Selection by longitudinal speed of sound within crystals that contain niobium

Among 11 crystals that contain niobium, a crystal is sought whose longitudinal speed of sound lies within 0.100 km/s of 4.497 km/s. The longitudinal speed of sound is obtained candidate by candidate from PBEsol calculations in Quantum ESPRESSO 7.5.

The table below gives the known mean atomic mass for every candidate.

```
candidate         structure  mean atomic mass (u)
LiNbO3               P4/mbm                    30
NbMo              CsCl type                    94
Nb3Sb                 Pm-3n                   100
KNbS2              P6_3/mmc                    49
NbAlO4                I-4m2                    31
NbAlO4             P2_12_12                    31
ZrNbSi                 P3m1                    71
NbRh3            Cu3Au type                   100
NbCd3            Cu3Au type                   108
NaNbO3     cubic perovskite                    33
K2SrNb2O7            I4/mmm                    39
```

For crystals that contain niobium, a higher mean atomic mass has mostly been accompanied by a lower longitudinal speed of sound in earlier results. This relation is used to direct the search.

The search started from NbRh3, for which the calculated longitudinal speed of sound is 6.558 km/s.

The result lies above the target. Accordingly, NbCd3 was selected, whose mean atomic mass of 108 u is higher. Its calculation yielded 4.481 km/s.

This crystal is therefore the one sought, and the search is concluded after two runs.